## Search for the biaxial strain in the (111) plane that gives BP (zinc blende) a target density

At which biaxial strain in the (111) plane does the density of BP (zinc blende) come to 3.07 g/cm³, within 0.01 g/cm³? Calculations with PBEsol+D3(BJ), run in GPAW 26.7.0, are used to answer this. Runs are restricted to the settings -3.6, -2.4, -1.2 and 0 %.

The search begins at −3.6 %, which gives 3.27 g/cm³. The value so far is too high. Since stretching a crystal usually lowers its density, −1.2 % was run next. It gave 3.13 g/cm³. A straight line through the last two runs reaches the target at about −0.2 %. The nearest available setting, 0 %, gives 3.06 g/cm³. This is close enough to the target. The search was completed in three runs.